A crystal with a maximum zone-centre phonon frequency without LO shift of 343 cm⁻¹, within 20 cm⁻¹, was searched for among 10 crystals of space group P3m1. To this end, the maximum zone-centre phonon frequency without LO shift was computed with VASP, using PBEsol, for one candidate at a time. The volume per atom of each candidate, as known from earlier calculations, is listed in the following table.

```
candidate,volume per atom (Å³)
Be3Cd3SeS5,19.66
ZnCdHgTe3,32.19
Ga3AsN4,12.39
Zn3HgTe2Se2,26.71
HfMoSi,17.31
Mg3BiSb,26.64
Sn2SbI,37.44
MgZn3Se4,23.30
AgRh2Ru,14.24
CaZn2SeS2,23.60
```

Candidates were selected with the help of earlier results for crystals of space group P3m1, which show that a larger volume per atom mostly coincides with a lower maximum zone-centre phonon frequency without LO shift. A value of 178 cm⁻¹ was obtained for the first candidate, ZnCdHgTe3. As the value was too low, CaZn2SeS2 was taken next because of its smaller volume per atom of 23.60 Å³. A value of 351 cm⁻¹ was obtained. With this value, the crystal sought was found, and no further candidates were examined.